We want a crystal with a minimum direct gap of 2.18 eV, give or take 0.10 eV, from a set of 16 crystals of two elements. Each candidate gets its own r2SCAN+D3(BJ) calculation in the unnamed code. Earlier calculations give the volume per atom for each candidate:

<table>
<tr><th>candidate</th><th>volume per atom (Å³)</th></tr>
<tr><td>HC (Pbca)</td><td>9.261</td></tr>
<tr><td>HfSe2 (CdI2 type)</td><td>25.230</td></tr>
<tr><td>TiO2 (I4_1/amd)</td><td>11.308</td></tr>
<tr><td>GaSe (P6_3mc)</td><td>24.559</td></tr>
<tr><td>SnS2 (CdI2 type)</td><td>23.014</td></tr>
<tr><td>La2S3 (P-3m1)</td><td>26.443</td></tr>
<tr><td>Bi2Te3 (R-3m)</td><td>34.961</td></tr>
<tr><td>ZrS2 (CdI2 type)</td><td>22.733</td></tr>
<tr><td>La2Se3 (P-3m1)</td><td>29.846</td></tr>
<tr><td>La2O3 (P-3m1)</td><td>16.258</td></tr>
<tr><td>CF4 (C2/c)</td><td>12.642</td></tr>
<tr><td>WS2 (P6_3/mmc)</td><td>17.969</td></tr>
<tr><td>GeO2 (rutile)</td><td>9.239</td></tr>
<tr><td>ZnS (P6_3mc)</td><td>19.276</td></tr>
<tr><td>MoS2 (P6_3/mmc)</td><td>17.894</td></tr>
<tr><td>AlSe (P6_3mc)</td><td>24.932</td></tr>
</table>

The choice is guided by earlier results for crystals of two elements. There, crystals with a larger volume per atom mostly had a smaller minimum direct gap.

We start with GeO2 and get 2.60 eV.

That is too high, so next is a crystal with a larger volume per atom. This is TiO2, at 11.308 Å³, and it gives 2.88 eV.

With TiO2 the result moved further from the target, so the volume per atom is only a rough guide. We continue. Since the result is too high, we turn to CF4, which has a larger volume per atom (12.642 Å³). It gives 10.53 eV.

The rule of thumb fails for CF4, whose result moved away from the target. The volume per atom is clearly not the whole story. Since the result is too high, we turn to Bi2Te3, which has a larger volume per atom (34.961 Å³). It gives 0.70 eV.

By a linear estimate, the target needs a volume per atom of about 31.601 Å³. Among the remaining crystals, La2Se3 is closest at 29.846 Å³. Its result is 2.21 eV.

That fits the target of 2.18 eV. The crystal is found after five runs.